## Finding the pressure that gives CaF2 (Pnma) a chosen volume per atom

I want to find the pressure at which CaF2 (Pnma) has a volume per atom of 11.29 Å³, within 0.06 Å³. For this I use PBEsol in the unnamed code. For this question I work with the settings -1, 0, 0.3, 0.7, 1.5, 3, 5, 7.5 and 10 GPa only, because those are the ones at which a run can be done.

My first calculation is at 0 GPa. It gives 12.19 Å³. Since the value is too high and pressure lowers the volume per atom, I shift to 1.5 GPa. The result there is 11.97 Å³. A straight line through the last two runs reaches the target at about 6.14 GPa. The nearest setting available is 5 GPa, which gives 11.54 Å³. Drawing a straight line through the last two results, I expect the target near 7.03 GPa. I take the closest available setting, 7.5 GPa, and get 11.29 Å³. This is near enough to 11.29 Å³, and the search is finished.

The table below lists all the runs I have just described, in the order in which I made them.

```
pressure (GPa)  volume per atom (Å³)
0                              12.19
1.5                            11.97
5                              11.54
7.5                            11.29
```